At which share of Ge replaced by Si does the volume per atom of Fe2GeSn (P-6m2) reach 15.21 Å³, within 0.03 Å³? This is answered here by calculations with PBEsol in VASP 6.6.1. The data set covers the settings 0, 33.3, 66.7 and 100 % and no others.

The search starts at 66.7 %, and the value there is 15.01 Å³. This is too low, and with only one run it is not yet clear which way to go. A second run is therefore made at 33.3 %, giving 15.22 Å³. The run at 33.3 % gives 15.22 Å³, which meets the target. In total the search needed two runs. For reference, interpolating between the runs gives about 34.9 % as the setting for exactly 15.21 Å³.